## Progress on screening crystals of two elements by mean nearest-neighbour distance

Among 10 crystals of two elements, we are looking for a mean nearest-neighbour distance of 2.6754 Å, within 0.0300 Å, calculating one candidate after another with r2SCAN in the unnamed plane-wave code. The table gives the known mean atomic mass of each candidate.

```
candidate     structure  mean atomic mass (u)
VN                P-62m                  32.5
Be2Si      antifluorite                  15.4
ZnCd          CsCl type                  88.9
TaAl5               R32                  52.6
Ge3Sn            Pmn2_1                  84.1
SnAs          rock salt                  96.8
Li2F          CdI2 type                  11.0
Ga4Ag3           I4/mmm                  86.1
Hf3Bi          P6_3/mmc                 186.1
YGa2             P6/mmm                  76.1
```

We lean on earlier results for crystals of two elements, in which a higher mean atomic mass mostly goes together with a larger mean nearest-neighbour distance.

Our first calculation, for Be2Si, gives 2.2876 Å. To bring the value up to the target, we chose a crystal with a higher mean atomic mass, namely YGa2 at 76.1 u. The result is 2.6652 Å. With that, we have found the crystal we wanted, and no further candidates need checking.